## Finding the share of In replaced by Al that gives InAs (zinc blende) a target Young's modulus

At which share of In replaced by Al does the Young's modulus of InAs (zinc blende) reach 100.0 GPa, within 2.0 GPa? We answer this with PET-MAD-S 1.6 calculations in UPET. We can only run the calculation at the following settings: 0, 25, 50, 75 and 100 %.

At 50 %, the starting point, the result is 80.0 GPa. That is too low, and from a single run we cannot tell which way to go. A second run at 75 % gives 89.3 GPa. We keep going the same way, to 100 %, and obtain 100.5 GPa. This matches the target of 100.0 GPa within the tolerance, so the search stops after three runs. By interpolation, the setting for exactly 100.0 GPa is about 98.9 %.